This part looks for a crystal among 9 crystals that contain titanium whose density of states near the Fermi level is 0.332 states/eV per atom, with a tolerance of 0.020 states/eV per atom. Candidates are calculated one after the other with PBE+D2, using Quantum ESPRESSO. Before these calculations, the crystal structures were relaxed with PBE, which is another method.

For every candidate, the mean atomic mass is already available, as shown below.

```
candidate  structure  mean atomic mass (u)
TiMoH             Cm                  48.3
TiMoN2         P-6m2                  43.0
TiNbRu2         Pmma                  85.7
TiAlCo2       P4/mmm                  48.2
TiSi            Pnma                  38.0
TiAlMo6         Pm-3                  81.3
TiNbCN           R3m                  41.7
TiMo7           P2/m                  89.9
Ti2MnFe       P4/mmm                  51.6
```

Among crystals that contain titanium, a higher mean atomic mass has mostly been found together with a higher density of states near the Fermi level in earlier results, so this helped decide which candidate to try next.

1. TiNbRu2 is calculated first, with a result of 0.661 states/eV per atom.
2. The result lies above the target, so TiAlCo2 is tried next, as its mean atomic mass is lower (48.2 u). It gives 0.547 states/eV per atom.
3. The value is too high. The next choice is therefore TiSi, which has a lower mean atomic mass of 38.0 u, and its result is 0.313 states/eV per atom.

This matches the target of 0.332 states/eV per atom within the tolerance, so the search among the crystals ends here.